Ionisation energy among films that contain germanium

We looked for a crystal among 9 films that contain germanium whose ionisation energy is 8.3 eV, with a tolerance of 0.2 eV. Each candidate was calculated in turn with r2SCAN+rVV10 in VASP 6.6.1. The geometries were relaxed first, using PBEsol, and then kept fixed for these calculations. Here are the band gaps of all the candidates, as found in earlier calculations.

| candidate | crystal structure | film | band gap (eV) |
|---|---|---|---|
| GeSnTeS(11-20) | R3m | 8.3 Å | 0.80 |
| SiGe(110) | zinc blende | 7.8 Å, H-capped | 1.44 |
| PbGeO3(001) | C2/m | 20.1 Å | 1.50 |
| Sr2Ca2SiGe(100) | Pmn2_1 | 9.8 Å | 0.41 |
| TiGe2O6(001) | C2 | 17.3 Å | 4.20 |
| GeTe(100) | – | 12 Å, Ge at the surface | 0.38 |
| SiGeO4(010) | Cmmm | 6.1 Å | 3.10 |
| MgTi2GeO6(0001) | – | 9 Å, Ge at the surface | 2.73 |
| Ge4SnTe5(010) | Cm | 6.3 Å | 0.45 |

Earlier results for films that contain germanium show that those with a larger band gap mostly have a higher ionisation energy. We used this to guide which candidate to try. For Sr2Ca2SiGe(100), our first candidate, we get an ionisation energy of 3.0 eV. That falls short of the target. Moving to a larger band gap, we tried TiGe2O6(001) at 4.20 eV, which gives 8.7 eV. Since this is too high, the next candidate should have a smaller band gap. We chose SiGeO4(010) (3.10 eV) and got 8.4 eV. Since this is within the tolerance of the target, we can stop here.